Target: density of ZnAl2O4 (spinel) equal to 4.645 g/cm³ (tolerance 0.010 g/cm³). Varied: biaxial strain in the (001) plane. Method: PBEsol, GPAW 26.7.0. The permitted settings are -2.4, -1.2, 0, +1.2 and +2.4 %. No other values can be requested.

The first run, at +1.2 %, gives 4.513 g/cm³. The current value is too low. Since stretching a crystal usually lowers its density, the next setting is -1.2 %, which gives 4.613 g/cm³. Fitting a straight line to the last two results puts the target near -2.0 %. The run at -2.4 %, the closest available setting, gives 4.667 g/cm³. The target 4.645 g/cm³ is bracketed but not met. The results for -2.4 % and -1.2 %, two neighbouring settings, both miss the tolerance. -2.4 % is the closer of the two, with 4.667 g/cm³. A linear fit through both results meets 4.645 g/cm³ at about -1.9 %.